Setting the change in volume per atom of Ba2HfTiO6 (P4/mmm) by variation of pressure

This entry records a search for the pressure at which Ba2HfTiO6 (P4/mmm) has a change in volume per atom of -2.914 %, to within 0.200 %. All runs use PET-MAD-S 1.6 in UPET. Only the settings 2.5, 5, 7.5 and 10 GPa were available for the calculations.

The first run, at 2.5 GPa, gave -1.454 %. Because the first run was made at the extreme setting and its result was too high, the search can proceed in one direction only. The run at 7.5 GPa followed and gave -4.076 %. A straight line through the last two runs reaches the target at about 5.3 GPa. The nearest available setting, 5 GPa, gave -2.809 %. The target is thus met within the tolerance, and the search concludes.

All runs mentioned so far are summarised below, in the order they were made.

<table>
<tr><th>pressure (GPa)</th><th>change in volume (%)</th></tr>
<tr><td>2.5</td><td>-1.454</td></tr>
<tr><td>7.5</td><td>-4.076</td></tr>
<tr><td>5</td><td>-2.809</td></tr>
</table>